11 crystals of space group I-4m2 are candidates. Target longitudinal speed of sound: 4.79 km/s, within 0.10 km/s. Each is calculated in turn with PET-OMAD-S in UPET.

The mean nearest-neighbour distance of each candidate is known from earlier calculations.

```
candidate,mean nearest-neighbour distance (Å)
Sc2GeS4,2.537
Zn4BeS5,2.260
Zn2CdS3,2.360
BaMgAgGe2,2.795
Ga3SbAs2,2.498
Si2Ge3Sn,2.450
ZrGeO4,1.929
NbNiRuSi2,2.400
MgCd2Te2S,2.668
Al3AsN2,2.018
Hg3Te2S,2.699
```

Among crystals of space group I-4m2, a larger mean nearest-neighbour distance has mostly gone with a lower longitudinal speed of sound in earlier results. The choice follows this.

1. Ga3SbAs2 first: 4.35 km/s.
2. The value lies below the target, and a candidate with a smaller mean nearest-neighbour distance is taken: NbNiRuSi2 (2.400 Å), which gives 6.29 km/s.
3. By a straight line through the last two points, the target lies near 2.476 Å in mean nearest-neighbour distance. Si2Ge3Sn (2.450 Å) is nearest and gives 4.78 km/s.

It is within tolerance, so this is the crystal sought.